### Screening of crystals of space group Pm by band gap

Target: band gap of 0.605 eV, within 0.030 eV, among 10 crystals of space group Pm. Method LDA, program GPAW, one candidate per run. Prior to these calculations, all structures had been relaxed with r2SCAN+rVV10.

Already available for all candidates is the mean atomic mass:

```
candidate    mean atomic mass (u)
Pb4Te2SeS                     149
Ge2BiSb3Te8                   124
Ta3WTe7S                      138
WMo3Se3S5                      72
Nb3WTe7S                      116
HfSeS                          97
Mo4Te7Se                      113
Pb4TeSe2S                     143
Re3WTe7S                      139
Ge8Te3Se4S                     82
```

Previous results show that, for crystals of space group Pm, the mean atomic masses and band gaps mostly move in opposite directions: a higher mean atomic mass goes with a smaller band gap. The choice was made accordingly.

HfSeS is calculated first: 0.333 eV.

Since the result is too low, WMo3Se3S5 follows, its mean atomic mass being lower at 72 u. It gives 0.794 eV.

A straight line through the last two results puts the target at a mean atomic mass of about 82 u. Of those left, Ge8Te3Se4S comes nearest (82 u) and gives 0.618 eV.

The crystal sought is therefore this one. No further candidates were examined.